The aim is to find the strain along [001] under uniaxial stress that gives NaLi2F3 (I4/mmm) a volume per atom of 10.159 Å³, to within 0.010 Å³. We run calculations with PBE in VASP 6.6.1 to find it. Only the following settings are possible for the runs: -2, -1, 0, +1 and +2 %.

At -1 %, the first run gives 10.139 Å³. It is known that stretching a crystal usually gives it more volume. The current value is too low, so the next setting was +1 %. This run gave 10.238 Å³. Since the target is between the values at -1 % and +1 %, we run at 0 %. This gives 10.187 Å³. The settings -1 % and 0 % are neighbours. The target of 10.159 Å³ lies between their results. Neither result is within the tolerance. The closest one is -1 %, with 10.139 Å³. A straight line between the two results reaches the target at about -0.6 %.